We search 8 crystals with the Heusler structure for one with a lattice parameter a of 8.109 Å. A deviation of up to 0.100 Å is accepted. Each candidate is calculated in turn with PW91 in VASP. Before the search, the mean atomic mass is known for all candidates. Here are the values.

| candidate | mean atomic mass (u) |
|---|---|
| KTl2Bi | 164.2 |
| NaTl2Bi | 160.2 |
| ZrAlCu2 | 61.3 |
| VMn2Si | 47.2 |
| AlCu2Pt | 87.3 |
| RbTl2Bi | 175.8 |
| AlCu2Ru | 63.8 |
| VFe2Si | 47.7 |

Earlier results for crystals with the Heusler structure help here. In them, mean atomic mass and lattice parameter a mostly increase together. The choice of candidate follows from this.

The search begins with VMn2Si, which gives 5.666 Å. The result is too low. The search moves to a higher mean atomic mass. The next candidate is KTl2Bi, at 164.2 u. It yields 8.162 Å. The value meets the target of 8.109 Å. The search ends with this crystal.